For Ni2AsPS2 (P2_1), we search for the biaxial strain in the (001) plane that gives a density of 5.286 g/cm³, within 0.010 g/cm³. Each run uses PET-OMat-S in UPET. Only -2, -1, 0, +1 and +2 % are available as settings for the runs.

We start at 0 % and get 5.360 g/cm³.

So far the result is too high. We know that stretching a crystal usually lowers its density, so the next run uses +1 % and gives 5.288 g/cm³.

This meets the target of 5.286 g/cm³ within the tolerance, which ends the search after two runs.